**Which biaxial strain in the plane normal to [001] gives the wanted pressure for MoS2 (3R-MoS2 type)**

For MoS2 (3R-MoS2 type), I need the biaxial strain in the plane normal to [001] that brings the pressure to 1.0 GPa, within 0.2 GPa. The runs use PBE+D3(BJ) in the unnamed code. My choice is limited to -4.13, -3.33, -2.91, -2.36, -1.86, -1.04, -0.99, -0.85, -0.54 and +2.28 %.

I start at -1.04 %. It gives 2.0 GPa. I need to correct a value that is too high. Given that stretching a crystal lowers the pressure in it, the setting to try is -0.54 %. It yields 1.0 GPa. That meets the target of 1.0 GPa, and I end the search.